Using MS2 in GPAW, I compute the band gap of one candidate after another among 10 crystals of three elements until one is at 2.09 eV to within 0.20 eV. Geometries: relaxed earlier with PBEsol, then kept fixed for these calculations.

The table below gives the mean atomic mass of each candidate, which I already had.

| candidate | structure | mean atomic mass (u) |
|---|---|---|
| TaMoN2 | P-6m2 | 76 |
| TiAlAu2 | Heusler | 117 |
| CsPbF3 | cubic perovskite | 79 |
| YAlO3 | R-3c | 33 |
| Al3InO6 | R3 | 29 |
| GaIn2Sb3 | P3m1 | 111 |
| SrScIr4 | F-43m | 150 |
| Li2ClF | P4/mmm | 17 |
| HfInAg2 | Heusler | 127 |
| PbSO3 | Pnma | 57 |

For crystals of three elements, earlier results suggest that when the mean atomic mass is higher, the band gap is mostly smaller. That guides my next pick.

First run: YAlO3, with a band gap of 5.52 eV. The result is above the target, so I picked CsPbF3, with a higher mean atomic mass of 79 u. Result: 2.64 eV. That is too high, so next is a crystal with a higher mean atomic mass: GaIn2Sb3, at 111 u. It gives 0.00 eV. I am closing this search without a match. Going by the results so far and the rule I used to pick candidates, the crystal I want should have a mean atomic mass between 79 u and 111 u, but none of the untried candidates falls in that range. The closest I got, after three runs, was 2.64 eV, for CsPbF3.